This entry documents a search for the pressure at which Na2Te (antifluorite) attains a density of 3.307 g/cm³ (tolerance 0.030 g/cm³), using PW91 in GPAW. The search is restricted to the computed settings, namely 0, 1.5, 3, 4.5 and 6 GPa.

Starting at 0 GPa, the value obtained is 2.931 g/cm³. As pressure raises the density, and the value obtained so far was too low, the search continued with 3 GPa. The result was 3.306 g/cm³. With this result the target of 3.307 g/cm³ is met within the tolerance, and the search ends.